The question here is which biaxial strain in the (010) plane gives Sc3InO6 (Cm) a density of 4.53 g/cm³, within 0.02 g/cm³, and we settled it with PET-MAD-S 1.6 calculations in UPET. Calculations are available only at 0, +1.2, +2.4 and +3.6 %, so the answer is limited to these settings.

We started at 0 %, which gives 4.66 g/cm³. Given that stretching a crystal usually lowers its density, a value that is too high points toward +2.4 %, and the run there gave 4.50 g/cm³. Since the results at 0 % and +2.4 % bracket the target, the next run was at +1.2 %, in between. It gives 4.58 g/cm³. The neighbouring settings +1.2 % and +2.4 % bracket the target of 4.53 g/cm³, but both results fall outside the tolerance, and the search stops without a match. The nearest result is 4.50 g/cm³ at +2.4 %. Joining the two results by a straight line gives about +1.9 % for the target.